Determination of the share of In replaced by Ga that sets the lattice parameter a of InSb (zinc blende)

Calculations with LDA in VASP 6.6.1 determine which share of In replaced by Ga brings the lattice parameter a of InSb (zinc blende) to 6.27 Å, within 0.02 Å. The available settings are restricted to 0, 25, 50, 75 and 100 %.

The first run, at 0 %, gives 6.46 Å. The first run used the outermost setting and gave a value that is too high. Only settings on one side remain, so the next run uses 50 %. It gives 6.26 Å. The result matches 6.27 Å within the tolerance. The search ends here.